**Effect of strain along [001] under uniaxial stress on the volume per atom of SrSe2C2N2 (C2/c)**

At which strain along [001] under uniaxial stress does the volume per atom of SrSe2C2N2 (C2/c) reach 20.56 Å³, within 0.03 Å³? Calculations with PET-MAD-S 1.6 in UPET answer this question. For this search, the permitted settings are -3.6, -2.4, -1.2 and 0 % and no others.

Starting at 0 %, the calculation yields 20.76 Å³.

It is known that stretching a crystal usually gives it more volume. As the current value is too high, the next setting is -1.2 %, and it gives 20.63 Å³.

From a linear estimate through the last two runs, the target lies at about -1.8 %. The closest setting, -2.4 %, gives 20.50 Å³.

Here no available setting meets the tolerance. The target of 20.56 Å³ falls between the results for the adjacent settings -2.4 % and -1.2 %. The closest result is 20.50 Å³, from -2.4 %. On a straight line between the two, the target would lie at about -1.8 %.